Which of 12 crystals of space group R32 has a Debye temperature of 252 K, within 20 K? To find out, the Debye temperature is calculated for one candidate at a time with SevenNet-0 in SevenNet 0.13.0. From earlier calculations, we know the mean nearest-neighbour distance of each candidate. The values are collected in the table below.

```
candidate	mean nearest-neighbour distance (Å)
Co5Pd	2.4955
CdSnS3	2.5836
YInO3	2.2058
ScAl3O6	1.9207
Nb3Pt2Mo3	2.6243
ScIn3O6	2.1307
Zr3Nb3Hg2	2.8071
SrY2B2O7	1.6532
AlIn3O6	2.0335
InFeO3	2.0824
Ba3Cd3SiGe2	3.0126
HfTi2N3	2.1511
```

In earlier results for crystals of space group R32, a larger mean nearest-neighbour distance has mostly been accompanied by a lower Debye temperature. We use this trend to decide which of the candidates to examine.

The first candidate is ScAl3O6, and its Debye temperature comes out as 817 K. Since the value lies above the target, we turn to a crystal with a larger mean nearest-neighbour distance, namely Ba3Cd3SiGe2 with 3.0126 Å, and obtain 176 K. From the last two points, a straight line reaches the target at a mean nearest-neighbour distance of about 2.8831 Å. We therefore calculate Zr3Nb3Hg2, whose mean nearest-neighbour distance of 2.8071 Å is closest, and obtain 206 K. Drawing a straight line through the two latest results, we expect the target near a mean nearest-neighbour distance of 2.4920 Å. The closest remaining candidate is Co5Pd (2.4955 Å), which yields 333 K. If the last two results are joined by a straight line, the target falls at a mean nearest-neighbour distance of about 2.6942 Å. The nearest candidate still available is Nb3Pt2Mo3, at 2.6243 Å, with a result of 247 K. Because this result meets the target of 252 K within the tolerance, this crystal is the one the search was after.